The mean nearest-neighbour distance of KH (rock salt) is to be brought to 2.6235 Å, within 0.0200 Å, by choosing the pressure. The calculations use VASP 6.6.1 with PBEsol. Calculations can be done at 0, 1.5, 3 and 6 GPa and at no other setting.

A first calculation at 0 GPa yields 2.8021 Å.
It is known that pressure usually brings the atoms closer together. With the current value too high, the search continues at 3 GPa, which yields 2.6641 Å.
Since the last step fell short, the next run goes further, to 6 GPa, and gives 2.5774 Å.
Since 3 GPa and 6 GPa are neighbours and their results bracket 2.6235 Å without either falling within the tolerance, the search stops here. Of the two, 3 GPa is closer, at 2.6641 Å, and a straight line between them meets the target at about 4.4 GPa.